I used r2SCAN in VASP to find which of 10 films that contain sulfur reaches an electron affinity of 4.737 eV. The tolerance was 0.100 eV, and each run covered one candidate.

Earlier calculations give the band gap of each candidate. Here they are:

```
candidate	crystal structure	film	band gap (eV)
InAgS2(010)	Pna2_1	4.1 Å	2.34
Pb5Se2S3(11-20)	R-3m	4.2 Å	1.94
CsAg3S2(100)	C2/m	14.6 Å	0.81
K2S(111)	antifluorite	12.9 Å	2.56
RbKS3(100)	Cmc2_1	14.7 Å	1.68
Rb2S(111)	antifluorite	18.1 Å	2.25
SnPbTeS(100)	Pmmn	4.4 Å	1.02
Mg2SnS3(10-10)	P-3m1	13.1 Å	1.37
RuS2(001)	Pnnm	14.4 Å	0.30
Sn2Pb3Se4S(11-20)	R3m	6.4 Å	0.64
```

I went by a trend seen in earlier results for films that contain sulfur. Those with a larger band gap mostly have a smaller electron affinity.

The search began with Pb5Se2S3(11-20). That gives 3.005 eV.

The value is too low. Next came SnPbTeS(100), with a smaller band gap of 1.02 eV. That gives 3.455 eV.

The result is below the target. I moved to a crystal with a smaller band gap, RuS2(001) with 0.30 eV. It comes out at 4.698 eV.

That settles it, after three runs in total.